A crystal with a longitudinal speed of sound of 6.684 km/s, within 0.200 km/s, was searched for among 15 crystals of space group P-3m1. To this end, the longitudinal speed of sound was computed with VASP 6.6.1, using PBE, for one candidate at a time. The volume per atom of each candidate, as known from earlier calculations, is listed in the following table.

```
candidate  volume per atom (Å³)
Ta2VC3                    10.54
BaMg2As2                  27.54
Cd2SnSe3                  24.98
CdPb2Se3                  27.79
YGa2N3                    11.44
ScInN2                    12.28
CdPb2Te3                  33.09
Al3CoRh2                  12.94
YScAl2O6                  11.30
Cd3TeSe2                  25.32
BaMg2P2                   25.40
Rb2SnF6                   18.23
CdPb2S3                   24.86
CeCuGeH                   15.68
MgHg2N2                   14.69
```

Candidates were selected with the help of earlier results for crystals of space group P-3m1, which show that a larger volume per atom mostly coincides with a lower longitudinal speed of sound.

For Cd2SnSe3, the first candidate, the longitudinal speed of sound was calculated as 3.736 km/s.

A crystal with a smaller volume per atom was required, since the result was too low. For Al3CoRh2, with 12.94 Å³, the calculation yielded 6.621 km/s.

With this value, the crystal sought was found, and no further candidates were examined.